Screening crystals that contain zinc for a chosen band gap

Among 9 crystals that contain zinc, one with a band gap of 3.78 eV, within 0.09 eV, is sought. Candidates are calculated one at a time with SCAN in VASP. These calculations use structures previously relaxed with r2SCAN. The table lists the known mean atomic mass of every candidate.

| candidate | structure | mean atomic mass (u) |
|---|---|---|
| Zn3SeS2 | Cm | 57 |
| MgZn2Te2Se | Cm | 82 |
| Mg2ZnIn | Imm2 | 57 |
| ZnHg4Te4Se | I-4 | 146 |
| ZnSnP2 | P-4m2 | 62 |
| Mg2ZnO3 | P-3m1 | 27 |
| Y3Zn2Ag | P-3m1 | 84 |
| ZnSnO2 | I4_1/amd | 54 |
| Zn2PbS3 | P-3m1 | 72 |

For crystals that contain zinc, earlier results link a higher mean atomic mass to lower values of band gap in most cases, which guides the choice of candidate.

For ZnSnP2, the first candidate, the band gap is 0.81 eV. That is too low, so a crystal with a lower mean atomic mass comes next: Mg2ZnO3, with 27 u. It gives 3.82 eV. This crystal is the one looked for, found after two runs.